# Selection from crystals of three elements by maximum zone-centre phonon frequency without LO shift

Here the question is which of 10 crystals of three elements reaches a maximum zone-centre phonon frequency without LO shift of 175.39 cm⁻¹ within 10.00 cm⁻¹, answered by calculating one candidate at a time with r2SCAN+rVV10 in the unnamed code. Each candidate's mean nearest-neighbour distance has been obtained in earlier calculations. The values are summarised in the following table.

| candidate | structure | mean nearest-neighbour distance (Å) |
|---|---|---|
| MoTeSe | P6_3mc | 2.5991 |
| NaAuSe | P4/nmm | 2.8720 |
| Sn3PbO8 | Cmmm | 2.0644 |
| SnBiBr | P3m1 | 3.0975 |
| TaNbP2 | P-6m2 | 2.5322 |
| Ca4P2O | I4/mmm | 2.5170 |
| WMoS4 | P-6m2 | 2.4050 |
| ZnPbS2 | P6_3mc | 2.4473 |
| BaPbO2 | R-3m | 2.2965 |
| TiNbS4 | P-6m2 | 2.4569 |

Earlier results for crystals of three elements show that those with a larger mean nearest-neighbour distance mostly have a lower maximum zone-centre phonon frequency without LO shift. This trend guided the choice of candidates.

To begin, TaNbP2 is taken, giving a maximum zone-centre phonon frequency without LO shift of 402.69 cm⁻¹.

As the value is above the target, NaAuSe is chosen next for its larger mean nearest-neighbour distance of 2.8720 Å, and it gives 180.20 cm⁻¹.

The search thus ends with this crystal, which meets the target within the tolerance.